This section describes a search among 11 crystals that contain germanium for a band gap of 1.783 eV (tolerance 0.070 eV). Candidates were calculated sequentially with vdW-DF-cx in VASP.

The table below gives the volume per atom of each candidate, taken from earlier calculations.

```
candidate         structure  volume per atom (Å³)
GeSnO3     cubic perovskite                12.975
HfSi5Ge6                 Cm                21.075
ZrGeO3     cubic perovskite                13.795
GeSiC2                P-4m2                11.323
TiGeO3     cubic perovskite                11.411
NiPdGe2              P2_1/m                14.793
HfGeO3     cubic perovskite                13.426
Si7Ge                  Amm2                20.553
NiPdGe2              Pmn2_1                14.802
Si5Ge6Pb                 Cm                23.166
Ge5Sn3                 P3m1                27.747
```

Earlier results for crystals that contain germanium show that those with a larger volume per atom mostly have a smaller band gap, and this trend was used to guide the choice of candidates.

The first calculation, for NiPdGe2 (Pmn2_1), yields a band gap of 0.000 eV. Since the result is too low, a candidate with a smaller volume per atom was selected, namely TiGeO3 (11.411 Å³), which gives 2.033 eV. Since the result is too high, a candidate with a larger volume per atom was selected, namely GeSnO3 (12.975 Å³), which gives 1.737 eV. This is the crystal sought, identified after three runs.